Tuning the mean nearest-neighbour distance of Li3LaBi2 (P-3m1) through the biaxial strain in the (0001) plane

We searched for the biaxial strain in the (0001) plane that gave Li3LaBi2 (P-3m1) a mean nearest-neighbour distance of 2.9179 Å, within 0.0040 Å. The calculations used PBE+D3(BJ) in SIESTA. The answer had to come from runs at -2, -1, 0, +1 and +2 %. Those were the only settings allowed.

First we tried 0 %. That gave 2.8945 Å.

The current value was too low. The next step followed from the fact that stretching a crystal usually moves its atoms apart. We chose +1 %. It gave 2.9171 Å. The target was 2.9179 Å, and this result fell within the tolerance. The search ended.